Which pressure gives CdPbS2 (I4/mcm) a lattice parameter c of 6.8272 Å, within 0.0080 Å? Each run is a SevenNet-0 calculation in SevenNet. The available settings are 0, 1.5, 3, 4.5 and 6 GPa, and no runs can be made at other values.

Initial setting 0 GPa gives 6.8681 Å. Current value: too high. It is known that pressure usually shortens the lattice parameters. This points to 3 GPa as the next setting, and it gives 6.7796 Å. From a linear estimate, the target lies at about 1.4 GPa. Running the nearest setting, 1.5 GPa: 6.8235 Å. This is within the tolerance, so the search ends.